Search for a target effective electron mass among crystals that contain oxygen

To find which of 8 crystals that contain oxygen had an effective electron mass of 0.548 mₑ (tolerance 0.010 mₑ), I calculated the effective electron mass candidate by candidate using ABINIT 10.8.3 with AM05. The crystal structures had been relaxed with PBEsol before these calculations.

I started from the band gap values that earlier calculations had produced for the candidates:

| candidate | structure | band gap (eV) |
|---|---|---|
| TiSiO4 | F-43m | 4.147 |
| SrTiO3 | cubic perovskite | 1.874 |
| TiO2 | I4_1/amd | 2.093 |
| MgZnO2 | Pm | 1.788 |
| Mg2ZnSnO4 | I4mm | 1.629 |
| Ba2ZrTiO6 | Fm-3m | 2.343 |
| BaO | NiAs type | 2.392 |
| YInH6O6 | P-6 | 3.038 |

Among crystals that contain oxygen, earlier results showed band gap and effective electron mass mostly rising together: a larger band gap usually meant a larger effective electron mass. This guided the choice. I started with TiSiO4, which gave 3.650 mₑ. That was too high, so I took a crystal with a smaller band gap next: SrTiO3, with a band gap of 1.874 eV. It gave 0.545 mₑ. That matched the target of 0.548 mₑ within the tolerance, which made this crystal the answer.